The target is a maximum zone-centre phonon frequency without LO shift of 243.0 cm⁻¹ ± 20.0 cm⁻¹. Among 10 crystals of space group P6_3/mmc, candidates are calculated one by one using r2SCAN (VASP). Previously calculated mean nearest-neighbour distances for all candidates are as follows.

| candidate | mean nearest-neighbour distance (Å) |
|---|---|
| PbTe | 3.1785 |
| TaC | 2.1434 |
| ReP2 | 2.3910 |
| Nb2AsC | 2.3417 |
| Rh | 2.6911 |
| Ti3Ga | 2.7852 |
| Ru | 2.6669 |
| ScN | 2.1496 |
| Pd | 2.7595 |
| Au | 2.8904 |

Previous results for crystals of space group P6_3/mmc establish a tendency for the maximum zone-centre phonon frequency without LO shift to be lower where the mean nearest-neighbour distance is larger. The search makes use of this. The search starts with ScN: 519.7 cm⁻¹. The next candidate, Ru, has a larger mean nearest-neighbour distance of 2.6669 Å, chosen because the last result was too high. Its result is 229.7 cm⁻¹. With this result, the crystal matching the target of 243.0 cm⁻¹ is found.